Solution sheet: volume per atom of crystals that contain strontium

Among 13 crystals that contain strontium, which one has a volume per atom of 14.2 Å³, within 0.5 Å³? Calculations with SevenNet-0 in SevenNet check one candidate at a time.

The table below gives the known mean atomic mass of each candidate.

| candidate | structure | mean atomic mass (u) |
|---|---|---|
| BaSr2Zr3O9 | P-3m1 | 49 |
| SrMoSnO6 | P312 | 44 |
| Ba3Na2Sr3 | R3m | 90 |
| SrMgF4 | Cmc2_1 | 31 |
| SrAg4Sb2 | R-3m | 109 |
| Sr2ZrGeS6 | P-3m1 | 53 |
| SrRuO3 | Imma | 47 |
| KSrHfBiO6 | P4/nmm | 61 |
| Sr3Ru2O7 | I4/mmm | 48 |
| SrAs2H4O8 | P-1 | 25 |
| SrPbO3 | cubic perovskite | 69 |
| SrLaInO4 | I4mm | 58 |
| BaSrHfPbO6 | Pmm2 | 71 |

Among crystals that contain strontium, earlier results link mean atomic mass and volume per atom. A higher mean atomic mass mostly means a larger volume per atom. We pick candidates on that basis.

First candidate: SrAs2H4O8. Result: 12.4 Å³. The result is below the target. We pick a crystal with a higher mean atomic mass. This is SrMgF4, at 31 u. It gives 13.9 Å³. This is the crystal we were looking for.